Calculations with vdW-DF-cx in SIESTA were used to determine at which share of Sn replaced by Si the mean nearest-neighbour distance of Sn (I4_1/amd) comes to 2.593 Å, within 0.020 Å. Runs are available at 0, 25, 62.5, 75 and 100 % and at no other settings, which means the setting in question can only be one of these.

A first calculation at 100 % yields 2.501 Å.

The first run sat at one end of the available settings, and its value came out too low. That left settings on one side only, so the search moved to 62.5 %, which gave 2.624 Å.

A linear estimate from the last two results places the target near 72 %. The closest setting available is 75 %, where the value is 2.582 Å.

With 2.582 Å at 75 %, the target of 2.593 Å is met, after three runs in total.